Using r2SCAN in VASP 6.6.1, we search for the strain along [0001] under uniaxial stress at which the mean nearest-neighbour distance of ScAl3C3 (P6_3/mmc) equals 2.0545 Å, give or take 0.0006 Å. Since calculations could be done at -1, -0.5, 0, +0.5 and +1 % only, the question must be answered among these values.

The first run, at 0 %, gives 2.0604 Å. Because stretching a crystal usually moves its atoms apart and the current value is too high, the search moves to −1 %. The result there is 2.0549 Å. This is within the tolerance, so the search ends here.